# Adjustment of pressure to a target volume per atom in GeSnTe2S2 (Pm)

We determine the pressure for which the volume per atom of GeSnTe2S2 (Pm) comes to 22.24 Å³, within 0.20 Å³, by a sequence of calculations with PBE+D3(BJ) in VASP. At settings other than 0, 1.5, 4.5 and 6 GPa, no runs could be done.

The search begins at 0 GPa, where the result is 25.22 Å³.

It is known that pressure lowers the volume per atom. With the current value too high, the search therefore moves to 4.5 GPa, where the result is 22.30 Å³.

The deviation from the target is now within the tolerance, and the search is concluded.